Target: a change in volume per atom of 0.388 % within 0.090 %, among 9 point defects in crystals that contain tantalum. Each candidate was calculated individually with PBE+D3(BJ) using GPAW 26.7.0. The distance to the site's neighbours of each candidate, taken from earlier calculations, is listed below.

| candidate | crystal structure | defect | mean distance to neighbours (Å) |
|---|---|---|---|
| TaWTeS3 | P3m1 | 16.7% N | 2.0796 |
| TaWSe2S2 | P3m1 | V-doped, cell of 24 atoms | 2.4549 |
| TaSe2 | P6_3mc | Cl-doped, cell of 36 atoms | 2.5453 |
| TaNbW2S8 | Pmm2 | 6.25% Bi | 2.9897 |
| TaSnSe2S2 | P3m1 | 25% Cl | 2.6183 |
| TaW3Te2S6 | P3m1 | I-doped, cell of 36 atoms | 3.1117 |
| TaMoS4 | P-3m1 | Re-doped, cell of 36 atoms | 2.3963 |
| Ta2W2TeSe7 | P3m1 | I-doped, cell of 36 atoms | 2.7786 |
| TaWSeS3 | P3m1 | 25% Nb | 2.5107 |

Within point defects in crystals that contain tantalum, earlier results link a larger distance to the site's neighbours to a larger change in volume per atom in most cases. The candidates were chosen on this basis.

The first candidate is TaSnSe2S2 with 25% Cl, with a change in volume per atom of -0.227 %.

The value lies below the target. I-doped Ta2W2TeSe7, whose distance to the site's neighbours is larger at 2.7786 Å, was calculated next and gives 0.268 %.

To raise the result, a candidate with a larger distance to the site's neighbours was selected: TaNbW2S8 with 6.25% Bi, with 2.9897 Å. It gives 1.619 %.

The search was stopped after three runs. According to the results so far and the rule used to select candidates, the sought crystal should have a distance to the site's neighbours in the range 2.7786 Å to 2.9897 Å. No untried candidate lies in this range, and the closest value obtained was 0.268 %, for I-doped Ta2W2TeSe7.